We look for the share of Sb replaced by As that gives LiAgSnSb2 (P-4m2) a density of 5.570 g/cm³, within 0.007 g/cm³. Each run is a PBE calculation in Quantum ESPRESSO 7.5. Runs were possible at a fixed set of settings only. These were 0, 25, 50, 75 and 100 %.

At 25 %, the calculation gives 5.555 g/cm³. That is too low. One run does not show which way to go, so we try 0 %. It gives 5.572 g/cm³.

This is close enough to the target of 5.570 g/cm³. The search stops after two runs. The runs suggest, by interpolation, that 5.570 g/cm³ itself is reached at about 2.9 %.